This workflow searches for the strain along [001] under uniaxial stress that brings the uniaxial stress of Mn2TeSe (P4/mmm) to -1.37 GPa (tolerance 0.20 GPa). Each run is a PET-OMat-S calculation in UPET. Runs are possible at -3, -1.5, +1.5 and +3 % and at no other setting.

Starting at +1.5 % gives a value of 1.06 GPa. Because more stretching needs more tensile stress and the current value is too high, the workflow selects -3 % as the next setting. It returns -2.79 GPa.

A straight line through the last two runs reaches the target at about -1.3 %. The nearest available setting is -1.5 %, which gives -1.25 GPa. This lies within the tolerance, so the search ends.